Screening of crystals that contain cobalt for a target longitudinal speed of sound

Question: which of 11 crystals that contain cobalt has a longitudinal speed of sound of 6.337 km/s, within 0.100 km/s? The longitudinal speed of sound is calculated with PET-OMat-S in UPET, one candidate at a time. The mean atomic mass of each candidate is already known:

| candidate | structure | mean atomic mass (u) |
|---|---|---|
| Mn4Co3Ni | P4/mmm | 56.9 |
| CoNi12PdPt2 | Fmm2 | 78.7 |
| CoPdRuSi6 | Imm2 | 48.3 |
| Mn3Co2NiGe6 | Cmmm | 64.8 |
| Ba2Mg3Hf2Co2 | P2/m | 91.4 |
| HfCoSi | half-Heusler | 88.5 |
| Co3SiGe | P3m1 | 55.5 |
| Fe3CoB2 | Fmm2 | 41.3 |
| CoRu3Mo3 | R3m | 92.9 |
| CoCuSnBi | P3m1 | 112.5 |
| FeCo2NiB2 | Fmm2 | 42.3 |

For crystals that contain cobalt, earlier results indicate that the longitudinal speed of sound is mostly lower when the mean atomic mass is higher. This is used to select candidates. The search begins with Ba2Mg3Hf2Co2, for which the calculated longitudinal speed of sound is 3.309 km/s. The result is too low. Fe3CoB2, with a lower mean atomic mass of 41.3 u, follows and gives 7.240 km/s. From the last two results, a linear estimate places the target at a mean atomic mass of about 52.8 u. The candidate nearest to this is Co3SiGe, with a mean atomic mass of 55.5 u. It gives 5.862 km/s. The straight line through the two latest results reaches the target near a mean atomic mass of 50.6 u. The nearest candidate left is CoPdRuSi6, at 48.3 u, which gives 6.284 km/s. With a deviation from 6.337 km/s inside the tolerance, this crystal is the one sought.